## Finding a match for a given effective electron mass in crystals that contain tantalum

There are 11 crystals that contain tantalum. We need one with an effective electron mass of 2.693 mₑ within 0.060 mₑ. Each candidate is run separately with LDA in VASP. The input structures had already been relaxed using r2SCAN.

The table lists the minimum direct gap for each candidate, from earlier calculations.

```
candidate,structure,minimum direct gap (eV)
LiTaO3,R-3,4.42
TaNbH2O6,R-3,2.55
KLiTa2O6,R3m,2.00
ScTaO4,Pc,2.98
ScTaO4,P2_1,3.11
K2TaNbO6,Fm-3m,1.69
ScTa3O9,Pnma,2.63
Ba2TaAsO6,Fm-3m,2.28
Ca2TaAlO6,Fm-3m,3.49
TaNbAg2O6,R-3,1.50
Ba2TaAlO6,Fm-3m,3.56
```

Guide for the choice: among crystals that contain tantalum, a larger minimum direct gap has mostly come with a larger effective electron mass in earlier results.

1. Start: TaNbH2O6, with an effective electron mass of 0.523 mₑ.
2. The value falls short. A crystal with a larger minimum direct gap should help. LiTaO3, at 4.42 eV, gives 2.723 mₑ.

This is the crystal in question, and the search is done.